The aim was to find the pressure at which AgPtRu2 (P3m1) has a mean nearest-neighbour distance of 2.647 Å, to within 0.002 Å, using r2SCAN calculations in VASP. The available runs are restricted to 0, 4, 8 and 12 GPa, and intermediate settings were not computed.

At 0 GPa, the starting point, the result is 2.668 Å. The value so far is too high, and since pressure usually brings the atoms closer together, the next run moved to 8 GPa, which gave 2.648 Å. The target, 2.647 Å, is thus reached within the tolerance after two runs, and the search ends.